We searched 10 crystals of space group Pm-3 for a longitudinal speed of sound of 6.31 km/s within 0.04 km/s, running PBEsol in VASP on one candidate at a time.

From earlier calculations, the candidates had the following values of mean nearest-neighbour distance:

```
candidate  mean nearest-neighbour distance (Å)
Nb6BiSb                                   2.69
Nb6CoRh                                   2.59
AlPtMo6                                   2.51
IrMo7                                     2.56
Nb6SnSb                                   2.68
Ta7Ir                                     2.65
Nb6AlIr                                   2.61
IrW7                                      2.57
Cr6InSi                                   2.20
Nb6SiPb                                   2.59
```

In earlier results for crystals of space group Pm-3, the longitudinal speed of sound was mostly lower when the mean nearest-neighbour distance was larger. The candidates were chosen with this in mind.

The first candidate was Nb6BiSb, with a longitudinal speed of sound of 5.38 km/s.

This was too low, so the next candidate had a smaller mean nearest-neighbour distance: AlPtMo6, at 2.51 Å. It gave 6.33 km/s.

This was the crystal being looked for, and the search ended there.